One candidate at a time, the electron affinity is calculated with r2SCAN in GPAW until one of 14 films that contain phosphorus gives 4.345 eV within 0.060 eV.

Earlier calculations give the following mean nearest-neighbour distance for the candidates.

| candidate | crystal structure | film | mean nearest-neighbour distance (Å) |
|---|---|---|---|
| Ga2AsP(11-20) | R3m | 4.0 Å | 2.3317 |
| ZnSiAsP(010) | Cc | 3.9 Å | 2.2510 |
| Al2PN(11-20) | P3m1 | 8.6 Å | 1.9754 |
| InP(11-20) | wurtzite | 8.3 Å | 2.5164 |
| In2AsP(11-20) | R3m | 8.4 Å | 2.5542 |
| Sr3P4(010) | Fdd2 | 12.9 Å | 2.5891 |
| Al2SbP(11-20) | R3m | 12.4 Å | 2.4295 |
| AlP(110) | zinc blende | 17.4 Å | 2.3526 |
| Ga3As2P(010) | Imm2 | 5.9 Å | 2.4022 |
| B3AsP2(11-20) | P3m1 | 9.8 Å | 1.9486 |
| GaP(110) | zinc blende | 5.8 Å | 2.3490 |
| BP(110) | zinc blende | 11.2 Å | 1.9355 |
| Al3As2P(010) | Imm2 | 17.9 Å | 2.3967 |
| Al2BAsP2(100) | I-4m2 | 9.1 Å | 2.1936 |

The choice of candidate relies on earlier results for films that contain phosphorus, in which a larger mean nearest-neighbour distance mostly came with a smaller electron affinity.

For AlP(110), calculated first, the result is 4.431 eV. The result is too high. The next candidate is Al3As2P(010), with a larger mean nearest-neighbour distance of 2.3967 Å. It gives 4.346 eV. This crystal is the one sought. Search complete.